AlInAs2 (P-4m2): choosing the biaxial strain in the (001) plane to reach a target minimum optical phonon frequency

The question here is at which biaxial strain in the (001) plane the minimum optical phonon frequency of AlInAs2 (P-4m2) reaches 71.6 cm⁻¹, within 0.4 cm⁻¹. We answer it with PBEsol calculations in VASP. For this question the available settings are -2.4, -1.2, 0, +1.2 and +2.4 %. Intermediate values cannot be run.

At 0 %, the first calculation gives 67.5 cm⁻¹. The value is below the target. With only one point we cannot tell the direction, so we try +2.4 % next and get 71.4 cm⁻¹. Since this is within the tolerance, we stop here.